Question: which of 11 crystals of two elements has a maximum zone-centre phonon frequency without LO shift of 192.8 cm⁻¹, within 20.0 cm⁻¹? The maximum zone-centre phonon frequency without LO shift is calculated with rVV10 in VASP 6.6.1, one candidate at a time.

The table lists the volume per atom of each candidate, as known from earlier calculations.

| candidate | structure | volume per atom (Å³) |
|---|---|---|
| WO3 | ReO3 type | 14.255 |
| Sb2Se3 | Pnma | 28.961 |
| WS2 | R3m | 18.584 |
| MoTe2 | P6_3/mmc | 26.710 |
| BN | P6_3/mmc | 9.095 |
| InSe | P6_3/mmc | 31.037 |
| TiSe2 | P6_3/mmc | 22.924 |
| HgS | zinc blende | 27.399 |
| SiS2 | P2_1/c | 22.993 |
| GaSe | P6_3/mmc | 25.837 |
| IrTe2 | CdI2 type | 26.116 |

For crystals of two elements, earlier results suggest that the maximum zone-centre phonon frequency without LO shift is mostly lower where the volume per atom is larger, so the choice follows the volume per atom.

1. First up is WS2, at 411.3 cm⁻¹.
2. This is too high. The next candidate should have a larger volume per atom. TiSe2, at 22.924 Å³, gives 290.9 cm⁻¹.
3. The linear estimate from the last two results is a volume per atom of about 26.460 Å³. The closest remaining candidate is MoTe2, at 26.710 Å³: 272.1 cm⁻¹.
4. To come down, the next choice is Sb2Se3, whose volume per atom of 28.961 Å³ is larger. It gives 205.1 cm⁻¹.

The result meets the target of 192.8 cm⁻¹, which ends the search with this crystal.